Which of 15 crystals of space group Pm has a mean nearest-neighbour distance of 2.622 Å, within 0.030 Å? To find out, the mean nearest-neighbour distance is calculated with LDA in SIESTA 5.4.2, one candidate at a time.

For every candidate, the mean atomic mass is known in advance and given in the following table.

| candidate | mean atomic mass (u) |
|---|---|
| Mg2ZnCdS3O | 42.3 |
| Cs5RbAu2Ge8 | 107.8 |
| NiPtIr2Si4 | 93.8 |
| Al3Ga2InSb6 | 88.8 |
| GaIn2BSb4 | 99.7 |
| Mg2ZnCdS2O2 | 40.3 |
| Si2Ge9C5 | 48.1 |
| Mg2ZnCdSO3 | 38.3 |
| Si3GeSn2N8 | 36.2 |
| TaPtAs2Cl2 | 99.5 |
| WMoTe2S2 | 99.9 |
| NbMo3Se5S3 | 72.6 |
| WMoS4 | 68.0 |
| Al3Ga2InN6 | 34.9 |
| GeSnSeS | 75.6 |

Earlier results for crystals of space group Pm offer a useful guide: among them, a higher mean atomic mass mostly goes with a larger mean nearest-neighbour distance. That pattern shapes the choice of which candidate to try.

The calculation begins with WMoS4 and returns 2.397 Å. Being too low, the result points towards a higher mean atomic mass, so Al3Ga2InSb6 is tried next. Its mean atomic mass is 88.8 u, and it yields 2.649 Å. That is within the tolerance, so this crystal is the one the search was looking for, found after two runs.